The task is to identify, among 10 films that contain cadmium, one with an ionisation energy of 5.4 eV within 0.1 eV. Calculations with PBEsol in the unnamed plane-wave code are carried out for one candidate at a time.

The mean nearest-neighbour distance of each candidate is known from earlier calculations and is listed below.

```
candidate,crystal structure,film,mean nearest-neighbour distance (Å)
MgCd3Te4(11-20),R3m,6.9 Å,2.7590
Cd6TeS5(100),C2,6.3 Å,2.4943
Cd5TeSeS3(11-20),R3m,8.5 Å,2.5242
SrCaCd4Sb4(010),C2/m,9.4 Å,2.9040
ZnCd2S3(100),C2,6.0 Å,2.3512
Cd2TeSe(11-20),P3m1,13.3 Å,2.6487
CaCdGeP2(11-20),P6_3mc,7.9 Å,2.4854
CdSbS2Br(010),C2/m,5.9 Å,2.5490
MgZnCd2S4(11-20),P3m1,4.0 Å,2.3504
CdGeAsP(11-20),R3m,10.2 Å,2.4122
```

Among films that contain cadmium, earlier results indicate that a larger mean nearest-neighbour distance mostly goes with a lower ionisation energy. The selection of candidates is guided accordingly.

The first candidate is MgZnCd2S4(11-20), whose ionisation energy comes out as 6.3 eV. As the value is too high, the search moved to a larger mean nearest-neighbour distance, taking CdSbS2Br(010) (2.5490 Å). The outcome was 5.8 eV. A straight line through the last two results places the target at a mean nearest-neighbour distance of about 2.7079 Å. Of the remaining candidates, MgCd3Te4(11-20) comes nearest, at 2.7590 Å, and it gave 5.4 eV. MgCd3Te4(11-20) meets the target with 5.4 eV, after three runs.